The question is which strain along [010] under uniaxial stress gives Si7GeSn4 (Cm) a transverse strain of -0.46 %, within 0.05 %. Runs at several settings with LDA in CP2K answer it. For reference, the available settings are -2, -1, +1 and +2 %, and no others.

The search starts at -1 %, with a result of 0.26 %. The current value is too high. From physics, a crystal that is stretched in one direction usually shrinks across it, so the search steps to +2 %. This gives -0.47 %. With this, the target of -0.46 % is reached within the tolerance, and no further runs are needed. By interpolation, the value would equal -0.46 % at about +1.96 %.